The task is to find a crystal among 13 crystals that contain germanium whose minimum direct gap is 1.237 eV. A deviation of 0.050 eV is allowed. We calculate one candidate after another with SCAN in GPAW. Structure relaxation was done separately, with rev-vdW-DF2. For all candidates, the mean atomic mass is known in advance. It is listed below.

| candidate | structure | mean atomic mass (u) |
|---|---|---|
| Ga2Ge2O5 | P-3m1 | 40.52 |
| GeSnSe2 | Pmn2_1 | 87.32 |
| GeSnSe2 | P2_1/m | 87.32 |
| ScGe2SbS5 | P3m1 | 52.48 |
| Y2Ge2Te5 | P-3m1 | 106.79 |
| GeBi4Te7 | P-3m1 | 150.15 |
| Ge2Sn2TeSe2S | Pm | 87.54 |
| Ge4Te2SeS | Pm | 82.09 |
| GeS | Pnma | 52.34 |
| Ge2SeS | Pmc2_1 | 64.07 |
| GeBiSb3Te7 | P3m1 | 128.34 |
| GeSnO2 | P4mm | 55.83 |
| Ge2Sb2Te5 | P-3m1 | 114.09 |

We know something about crystals that contain germanium from earlier results. When their mean atomic mass rises, their minimum direct gap mostly falls. So a candidate with a higher mean atomic mass likely has a smaller minimum direct gap. We start with ScGe2SbS5. The result is 0.925 eV. The last result is too low. We therefore try Ga2Ge2O5, whose mean atomic mass of 40.52 u is lower. This gives 1.214 eV. The result is close enough to the target. This crystal is the answer.